Which of 12 crystals that contain yttrium has an elastic constant C13 of 84.3 GPa, within 3.0 GPa? The elastic constant C13 is calculated with SevenNet-l3i5 in SevenNet 0.13.0, one candidate at a time.

Values of the volume per atom for all candidates were available from earlier calculations and are collected below.

```
candidate,structure,volume per atom (Å³)
YCo3NiB,P6/mmm,12.383
Y2ScAlO6,R3,12.435
YScInN3,I4mm,13.242
YAlGa2O6,R3,10.841
YScInN3,P3m1,13.143
LuYSc2O6,P3m1,12.332
YCd4AsO4,P4/mmm,17.296
LaLuYScO6,R3,16.051
Y2ScAlN4,I4/mmm,12.811
YMg4NbO8,I-4,14.691
YAsO4,I4_1/amd,13.644
LaYMn2O6,P-3m1,13.792
```

The choice is guided by earlier results for crystals that contain yttrium, in which a larger volume per atom mostly coincides with a lower elastic constant C13.

Starting with YAlGa2O6, the result is 91.6 GPa. The result exceeds the target. The next candidate therefore has a larger volume per atom: LuYSc2O6 (12.332 Å³), which gives 101.1 GPa. Contrary to the rule of thumb, LuYSc2O6 lies further from the target. The volume per atom alone does not decide the result, and the search goes on. Being above the target, this calls for a larger volume per atom. YAsO4, at 13.644 Å³, gives 86.3 GPa. The crystal matches the target value 84.3 GPa within the tolerance, which ends the search.